Goal: find the biaxial strain in the (0001) plane at which the band gap of Sc2CS (P3m1) equals 1.179 eV to within 0.007 eV. Method: LDA calculations in CP2K. The structures used here are not relaxed with the same method. They were relaxed earlier with PBE. Only the following settings can be used in a run: -2.25, -1.5, -0.75 and 0 %.

We start at 0 %. The result is 1.217 eV.
The result of the first run, made at the edge of the range of settings, was above the target. This leaves settings on one side only. Of these, −0.75 % is run next, with the result 1.178 eV.
The value is close enough to the target of 1.179 eV, so no further run is needed.